Screening crystals of three elements for a chosen formation energy

Goal: among 16 crystals of three elements, a crystal with a formation energy of −2.2094 eV/atom (within 0.0900 eV/atom). Each candidate was run singly with PBEsol in Quantum ESPRESSO.

The table below records the mean nearest-neighbour distance of the candidates, taken from earlier calculations.

```json
[
  {"candidate": "Cu2BrCl (Pmc2_1)", "mean nearest-neighbour distance (Å)": 2.31},
  {"candidate": "AlIn5N6 (P3m1)", "mean nearest-neighbour distance (Å)": 2.08},
  {"candidate": "Sc2ZnCd (Heusler)", "mean nearest-neighbour distance (Å)": 2.94},
  {"candidate": "V2TlS2 (I4/mmm)", "mean nearest-neighbour distance (Å)": 2.54},
  {"candidate": "MgZn3O4 (Imm2)", "mean nearest-neighbour distance (Å)": 1.98},
  {"candidate": "Mn3Ga2Fe3 (Amm2)", "mean nearest-neighbour distance (Å)": 2.45},
  {"candidate": "Cu2Ag3Cl5 (C2/m)", "mean nearest-neighbour distance (Å)": 2.39},
  {"candidate": "ZrPtSi2 (Pmc2_1)", "mean nearest-neighbour distance (Å)": 2.55},
  {"candidate": "HfSnO4 (Pmmn)", "mean nearest-neighbour distance (Å)": 2.04},
  {"candidate": "Co3Ni3Pt2 (P4mm)", "mean nearest-neighbour distance (Å)": 2.53},
  {"candidate": "NiPtSi2 (P4mm)", "mean nearest-neighbour distance (Å)": 2.35},
  {"candidate": "SiGeO4 (P321)", "mean nearest-neighbour distance (Å)": 1.67},
  {"candidate": "MgCd2O3 (P3m1)", "mean nearest-neighbour distance (Å)": 2.08},
  {"candidate": "ScAuO2 (R-3m)", "mean nearest-neighbour distance (Å)": 2.05},
  {"candidate": "FeSeS (P2_12_12)", "mean nearest-neighbour distance (Å)": 2.23},
  {"candidate": "HfInAu (half-Heusler)", "mean nearest-neighbour distance (Å)": 2.77}
]
```

Among crystals of three elements, a larger mean nearest-neighbour distance had mostly gone with a higher formation energy in earlier results. The search was steered by this. The first crystal calculated was Co3Ni3Pt2, with a result of −0.0693 eV/atom. To bring the value down toward the target, a smaller mean nearest-neighbour distance was tried: SiGeO4, at 1.67 Å, which gave −2.2470 eV/atom. The value fell within the tolerance, so the search ended with this crystal.